The target is a linear thermal expansion coefficient at 300 K of 24 ×10⁻⁶/K, within 1 ×10⁻⁶/K. The candidates are 8 crystals of the Cu3Au type. One candidate at a time is calculated with PBEsol in VASP 6.6.1. The following table shows the shear modulus for each candidate. The values come from earlier calculations.

```
candidate  shear modulus (GPa)
CaPb3                     18.9
Ag3Pb                     20.0
LuPd3                     67.4
Ni3Pb                     72.3
CdAu3                     23.5
Pd3Pb                     55.5
SrCa3                      7.4
InCu3                     42.2
```

This search draws on earlier results for crystals of the Cu3Au type. In those, the linear thermal expansion coefficient at 300 K was mostly smaller when the shear modulus was higher. The next candidate is chosen accordingly.

The first candidate is Ni3Pb. Its linear thermal expansion coefficient at 300 K comes out as 14 ×10⁻⁶/K. The result falls short. Next comes Ag3Pb, with a lower shear modulus of 20.0 GPa. The calculation gives 24 ×10⁻⁶/K. This crystal meets the target of 24 ×10⁻⁶/K. The search ends here.